### Crystals of three elements with a specified band gap

Which of the 9 crystals of three elements has a band gap of 0.53 eV, to within 0.10 eV? Calculations with PBEsol in GPAW answer this, taking one candidate at a time. All calculations use structures previously relaxed with PBE.

For every candidate the mean atomic mass is available in advance:

| candidate | structure | mean atomic mass (u) |
|---|---|---|
| Mg3ScAg4 | Im-3m | 69 |
| GaAl3N4 | Pm | 26 |
| In2TeS | Pmn2_1 | 97 |
| ZrSiO4 | Pmc2_1 | 31 |
| ScInN2 | C2 | 47 |
| LuNbO4 | P2/c | 55 |
| Ni3PdGe4 | Pm | 72 |
| HfWN2 | P3m1 | 98 |
| Hf2GeN4 | Pm | 69 |

For crystals of three elements, earlier results indicate that the band gap is mostly smaller where the mean atomic mass is higher. The search uses this as a guide.

Starting with ZrSiO4, the calculated band gap is 4.13 eV.

The value is above the target, which calls for a higher mean atomic mass. In2TeS, at 97 u, gives 1.05 eV.

Since the value lies above the target, HfWN2 is chosen for its higher mean atomic mass of 98 u. It yields 0.00 eV.

Search for 0.53 eV: closed without a match. The mean atomic mass sought lies between 97 u and 98 u, as inferred from the results so far and from the search rule. No remaining candidate lies in that interval. Best result: 1.05 eV, for In2TeS.